Calculations with PBE in GPAW, one candidate at a time, are used to find which of 12 crystals of the CsCl type has a Fermi velocity of 2.49 ×10⁵ m/s, within 0.30 ×10⁵ m/s. Earlier calculations give the volume per atom of each candidate, listed in the table below.

| candidate | volume per atom (Å³) |
|---|---|
| FeRh | 13.7 |
| NaS | 19.7 |
| LuY | 31.2 |
| BiSb | 29.5 |
| BaHg | 37.7 |
| AgPb | 24.5 |
| ZrHf | 22.5 |
| PtIr | 15.4 |
| MnPt | 15.3 |
| SrCd | 33.7 |
| CoPd | 13.6 |
| MnHg | 18.0 |

Earlier calculations on crystals of the CsCl type show that the Fermi velocity mostly increases with the volume per atom. This rule, which we apply only to crystals of the CsCl type, guides the choice. Starting with ZrHf, we find a Fermi velocity of 3.71 ×10⁵ m/s. Since the value is too high, we look for a smaller volume per atom. NaS, at 19.7 Å³, gives 4.79 ×10⁵ m/s. The result for NaS moved away from the target, against the rule of thumb. So the volume per atom is not all that counts, and we continue. We are above the target, so we move to FeRh, with a smaller volume per atom of 13.7 Å³. Its result is 2.94 ×10⁵ m/s. This is too high, so we turn to a crystal with a smaller volume per atom: CoPd, with 13.6 Å³. It gives 2.42 ×10⁵ m/s. That matches the target of 2.49 ×10⁵ m/s, and the search is complete.